Searching among crystals of two elements for a chosen band gap

Here we search 8 crystals of two elements for a band gap of 2.824 eV, allowing 0.100 eV. The calculations use HSE06+D4 in the unnamed code and treat one candidate at a time. We take the crystal structures as relaxed earlier with PBEsol.

Each candidate comes with a known mean atomic mass, listed here.

\begin{tabular}{lrr}
\hline
candidate & structure & mean atomic mass (u) \\
\hline
Si3N4 & P31c & 20 \\
Li2S & Pn-3m & 15 \\
Cu2S & Pn-3m & 53 \\
SiO2 & P4\_12\_12 & 20 \\
ZnS & R3m & 49 \\
In2S & Pn-3m & 87 \\
Ag2S & Pn-3m & 83 \\
SiC & R3m & 20 \\
\hline
\end{tabular}

For crystals of two elements, earlier results suggest a simple trend: the mean atomic mass and the band gap tend to move in opposite directions, so a higher mean atomic mass mostly means a smaller band gap. We let this trend guide the search.

The first candidate is SiO2, and its band gap comes out as 7.371 eV. This is too high, so we turn to a crystal with a higher mean atomic mass: Ag2S, whose mean atomic mass is 83 u. It gives 2.789 eV. This crystal is the one we were looking for, so the search ends here.